The task is to find the thickness of a film with (100) faces that gives Ti2SiGe (Pmn2_1) a work function of 4.54 eV. The result may differ from the target by 0.02 eV. Each run uses LDA in VASP. The geometries come from an earlier relaxation with r2SCAN, a separate method. The only settings that can be computed are 3.7, 5.5, 7.3 and 9.2 Å.

The search starts at 5.5 Å. The result is 4.31 eV. The result is below the target. A single run gives no direction. So a second run follows at 3.7 Å, and it gives 4.54 eV. This is within the tolerance of the target. The search stops here.